### Dependence of the mean nearest-neighbour distance of Mn2AlSb (P2_1) on strain along [001] under uniaxial stress

For Mn2AlSb (P2_1), the strain along [001] under uniaxial stress is adjusted until the calculated mean nearest-neighbour distance lies within 0.0008 Å of 2.5458 Å. All runs use MACE-MPA-0 in MACE 0.3.16. Only the settings -1, 0, +1 and +2 % can be computed.

At +2 % the calculation yields 2.5505 Å. It is known that stretching a crystal usually moves its atoms apart. With the present value too high, the next run uses 0 % and gives 2.5411 Å. A straight line through the two most recent runs puts the target at roughly +1.0 %. The next run uses +1 %, the closest possible setting, and yields 2.5460 Å. With this result the target of 2.5458 Å is reached within the tolerance, and the search stops.